**Finding the biaxial strain in the (110) plane that gives CoPt3 (Cu3Au type) a chosen Fermi velocity**

This section searches for the biaxial strain in the (110) plane that brings the Fermi velocity of CoPt3 (Cu3Au type) to 3.167 ×10⁵ m/s, to within 0.010 ×10⁵ m/s, using PBEsol calculations in FLEUR. The choice is limited to -1, 0, +1 and +2 %, since these are the only settings at which runs can be made.

The first run, at 0 %, gives 3.389 ×10⁵ m/s. The value is above the target, and a single run does not show which way to go. A second run at +1 % gives 3.287 ×10⁵ m/s. A linear estimate from the last two results places the target near +2.2 %, so the next run is at +2 %, the closest setting. It gives 3.171 ×10⁵ m/s. With 3.171 ×10⁵ m/s at +2 %, the target is reached. In total, three runs were made.